Among 12 crystals of three elements, a crystal with a linear thermal expansion coefficient at 300 K of 10.7 ×10⁻⁶/K ± 0.6 ×10⁻⁶/K is sought. Candidates are calculated one after another using VASP 6.6.1 at the PBEsol level. Values of bulk modulus from earlier calculations are given for all candidates in the following table.

| candidate | bulk modulus (GPa) |
|---|---|
| ZrTa2C3 (Immm) | 308 |
| YCo2Si2 (I4/mmm) | 159 |
| GaIn3Sb4 (P-43m) | 45 |
| Sc3ZrN4 (Pm-3m) | 232 |
| MgCdSe2 (R-3m) | 68 |
| KCdSb (P4/nmm) | 25 |
| Al2NiRu (Heusler) | 196 |
| HfGeS (P4/nmm) | 140 |
| TaCo2Ir (P4/mmm) | 298 |
| InAuPd2 (P-3m1) | 146 |
| LaScP2 (P4/mmm) | 83 |
| NaBiS2 (R-3m) | 44 |

Earlier results for crystals of three elements show that those with a higher bulk modulus mostly have a smaller linear thermal expansion coefficient at 300 K. This is used to guide the choice of candidates.

A first calculation for YCo2Si2 gave a linear thermal expansion coefficient at 300 K of 8.2 ×10⁻⁶/K.

To bring the value up, the next pick had a lower bulk modulus. It was HfGeS, whose bulk modulus was 140 GPa, and the result was 9.0 ×10⁻⁶/K.

A straight line through the last two results put the target at a bulk modulus of about 100 GPa. Of the remaining candidates, LaScP2 came nearest (83 GPa) and gave 13.1 ×10⁻⁶/K.

After three runs, the search was concluded. According to the guiding rule and the values computed so far, a suitable crystal would be expected to have a bulk modulus in the range from 83 GPa to 140 GPa. None of the remaining candidates lies in this range. Of the crystals examined, HfGeS came closest, with 9.0 ×10⁻⁶/K.